# Tuning the minimum direct gap of Mg2SiGeN4 (Pc) through the shear strain between [100] and [010]

Using VASP 6.6.1 at the HSEsol level, I search for the shear strain between [100] and [010] that brings the minimum direct gap of Mg2SiGeN4 (Pc) to 5.052 eV, with a tolerance of 0.004 eV. The geometries come from an earlier relaxation with r2SCAN, not from the method used for the properties. I could only run calculations at 0, +1.5, +3 and +4.5 %, so the answer is restricted to these settings.

At 0 %, the first calculation yields 5.062 eV. I began at an extreme of the setting range and obtained a value above the target. That left settings on one side only, and I continued with +1.5 %, which yielded 5.050 eV. The result agrees with 5.052 eV within the tolerance, which concluded the search. In total I made two runs.